# Tuning the pressure to reach a chosen band gap in BaLa3Sb3S (P-6m2)

The goal is a band gap of 0.444 eV for BaLa3Sb3S (P-6m2), within 0.010 eV. We look for the pressure that gives it. The runs use PBE in VASP 6.6.1. There are runs at 0, 1.5, 3 and 6 GPa. Those are the only settings we can use.

First try: 0 GPa. That gives 0.559 eV.

With the extreme setting yielding an excessive value in the first run, the remaining candidates all lie on a single side. The subsequent calculation at 1.5 GPa returns 0.501 eV.

The last two runs define a straight line. That line reaches the target around 3.0 GPa. So we go to 3 GPa, which gives 0.446 eV.

This is close enough to 0.444 eV. We are done, after three runs.